Sought among 8 crystals of three elements: an effective hole mass of 0.5 mₑ, within 0.1 mₑ. Candidates are calculated one at a time with WC in PySCF. Structures were relaxed beforehand with PBE. Each candidate's minimum direct gap is already known from earlier calculations:

| candidate | structure | minimum direct gap (eV) |
|---|---|---|
| Al3As2P | I-4m2 | 1.8 |
| CsSbSe2 | P2/c | 1.4 |
| SiSnC2 | P6_3mc | 2.4 |
| CsKBr2 | R-3m | 4.1 |
| CsSnBr3 | cubic perovskite | 0.6 |
| TiGeO3 | Amm2 | 2.3 |
| BaCd2P2 | P-3m1 | 0.5 |
| Al2AsP | R3m | 2.0 |

Among crystals of three elements, those with a larger minimum direct gap have mostly had a larger effective hole mass in earlier results, which guides the search. Candidate 1 is Al2AsP, with an effective hole mass of 0.3 mₑ. Since the target is undershot, the next candidate is SiSnC2, whose minimum direct gap is larger at 2.4 eV, and it returns 0.5 mₑ. This crystal is the one looked for, and the search ends here.